**The biaxial strain in the (100) plane at which Co4Pd (I4/mmm) reaches the strain normal to the plane I was after**

At which biaxial strain in the (100) plane does the strain normal to the plane of Co4Pd (I4/mmm) come to -0.96 %, within 0.10 %? I tried to answer this with PBEsol calculations in VASP 6.6.1. I could only run the calculations at -1.5, -0.75, +0.75 and +1.5 %, so the answer has to come from those settings.

The first calculation, at -0.75 %, comes out at 0.59 %. So far the value was too high. It is well established that a crystal that is stretched in a plane usually gets thinner across it, so the next setting to try was +1.5 %, and it gave -1.03 %. This falls within the tolerance, and I stopped there. If I interpolate between my runs, the value should be exactly -0.96 % near +1.403 %.